The task is to find, among 16 crystals that contain beryllium, a crystal with a density of 7.95 g/cm³ within 0.20 g/cm³. We calculate one candidate after another with PBE, using the unnamed plane-wave code.

Each candidate comes with a known mean atomic mass, listed in the table below.

```
candidate,structure,mean atomic mass (u)
Be2S5,R-3m,25.47
KBe5C2,P6/mmm,13.52
BeRe2O3,P6/mmm,71.57
Be2CdTe3,Cmc2_1,85.54
BeSe,F-43m,43.99
Be3NiS4,P-43m,26.75
ZnBe2Se3,P6_3mc,53.39
BeBi,Fd-3m,109.00
BeSe2,Pa-3,55.65
Be3Cd2O3,P3m1,37.48
Ca2Be,P6/mmm,29.72
MgZnBeCdTe4,P1,90.19
Be4S,Pm-3m,13.62
BeSn2S3,Pm,57.10
BeS,Pnma,20.54
CsBe3Ag,Pmmm,53.56
```

To choose the next candidate, I rely on earlier results for crystals that contain beryllium: those with a higher mean atomic mass mostly have a higher density. The first candidate is Be4S, and its density is 1.73 g/cm³. To raise the result, we look for a crystal with a higher mean atomic mass. Be2CdTe3, at 85.54 u, gives 5.37 g/cm³. This is below the target, so we pick a crystal with a higher mean atomic mass next: BeBi, with a mean atomic mass of 109.00 u. It gives 7.95 g/cm³. This matches 7.95 g/cm³ within the tolerance, so the search ends here after three runs.